## SiC (I-4m2): finding the biaxial strain in the (001) plane for a given mean nearest-neighbour distance

Question: at which biaxial strain in the (001) plane does the mean nearest-neighbour distance of SiC (I-4m2) reach 1.805 Å, within 0.001 Å? Calculations with PBEsol in the unnamed code answer it. The calculations can be done at -2, -1, 0, +1 and +2 % and at no other setting.

Start at +2 %. Result: 1.825 Å. Because stretching a crystal usually moves its atoms apart and the current value is too high, the next setting to try is +1 %. This yields 1.820 Å. The last two runs define a straight line. It hits the target near -2.0 %. The run at -2 %, the nearest setting, gives 1.798 Å. From the last two runs, a straight line puts the target at about -1.0 %. At -1 % the value is 1.805 Å. The result is close enough to the target 1.805 Å. No further run is needed.

The runs described so far are listed below in order.

```
strain (%)  mean nearest-neighbour distance (Å)
2                                         1.825
1                                         1.820
-2                                        1.798
-1                                        1.805
```